# Which of the crystals of four elements has the wanted band gap

Target: a band gap of 2.38 eV, give or take 0.10 eV. Candidates: 10 crystals of four elements. Method: optB86b-vdW in VASP, one crystal per run. The crystal structures were relaxed beforehand with LDA, a different method from the one used here.

For each candidate we already have the mean atomic mass:

| candidate | structure | mean atomic mass (u) |
|---|---|---|
| Sr3Ti2SnO9 | P-3m1 | 41.42 |
| NbWCN | Cm | 75.69 |
| HfSiGe2O8 | Cmm2 | 39.99 |
| HfWCN | P31m | 97.09 |
| Nb2W3C2N3 | Pm | 80.34 |
| CsBa2PI2 | P-6m2 | 115.39 |
| Sr3ZrTi2O9 | P-3m1 | 39.59 |
| Ta2W3C2N3 | Pm | 97.95 |
| Ti2Si3Sn2C3 | R3m | 45.34 |
| HfSi4GeN8 | Pm | 33.97 |

In earlier results for crystals of four elements, mean atomic mass and band gap mostly move in opposite directions: a higher mean atomic mass, a smaller band gap. That tells us where to look.

The first crystal calculated is Nb2W3C2N3. Result: 0.00 eV.

Since that is too low, we pick a crystal with a lower mean atomic mass, namely HfSi4GeN8 at 33.97 u. It gives 2.97 eV.

Linear estimate from the last two results: a mean atomic mass of about 43.18 u. The closest remaining candidate is Sr3Ti2SnO9 (41.42 u). Result: 2.65 eV.

The last two results, on a straight line, point to a mean atomic mass of about 47.71 u. Ti2Si3Sn2C3 is closest with 45.34 u and gives 0.00 eV.

So this is where the search stops. Going by the results so far and the rule we used to pick candidates, the crystal we want should have a mean atomic mass between 41.42 u and 45.34 u. None of the untried candidates falls in that range. The closest we got was Sr3Ti2SnO9's, at 2.65 eV.